Which of the crystals that contain lanthanum has the target band gap?

Which of 9 crystals that contain lanthanum has a band gap of 0.973 eV, within 0.100 eV? We calculate the band gap one candidate at a time with r2SCAN in VASP 6.6.1.

The table below lists the volume per atom for each candidate, taken from earlier calculations.

```
candidate,volume per atom (Å³)
La3Tl (Cu3Au type),32.553
Ca2LaSiP (P4mm),33.089
Ba2LaCu3O7 (Pmmm),13.780
LaCuTeS (P2_1/c),23.716
LaTa2AlS8 (C2),23.014
LaY2TaO7 (Cmcm),13.694
LaMgScO4 (I4mm),12.261
La2ZrPbO6 (P4/mmm),15.532
KLaSn2O6 (Fm-3m),13.349
```

Among crystals that contain lanthanum, a larger volume per atom has mostly gone with a smaller band gap in earlier results. We use that to guide the choice.

We start with La3Tl, which gives a band gap of 0.000 eV. Too low a value calls for a smaller volume per atom. The candidate LaTa2AlS8, with 23.014 Å³, is calculated next and gives 1.025 eV. That fits the target of 0.973 eV, so this crystal is the answer.